**Matching a given minimum direct gap among crystals of space group R3m**

Among 9 crystals of space group R3m, the one with a minimum direct gap of 2.5 eV, within 0.1 eV, is sought. Candidates are calculated one after another with r2SCAN, using the unnamed plane-wave code. Earlier calculations give the following values of volume per atom for the candidates.

| candidate | volume per atom (Å³) |
|---|---|
| ZnAlGaO4 | 10.27 |
| B5SbAs3P | 14.15 |
| Zn5Cd2S7 | 21.13 |
| Si5Sn3 | 25.35 |
| TiSnPb2O6 | 13.06 |
| Al7As6P | 22.54 |
| Al4CdAs4Se | 23.85 |
| Ga2O3 | 10.19 |
| Al4HgAs4Se | 23.93 |

The choice was guided by a trend found in earlier results for crystals of space group R3m: where the volume per atom is larger, the minimum direct gap is mostly smaller. Al4CdAs4Se is calculated first and gives 2.1 eV. This result is too low, so a crystal with a smaller volume per atom is taken next: Al7As6P, with 22.54 Å³. It gives 2.5 eV. As the result lies within the tolerance, the search ended with this crystal.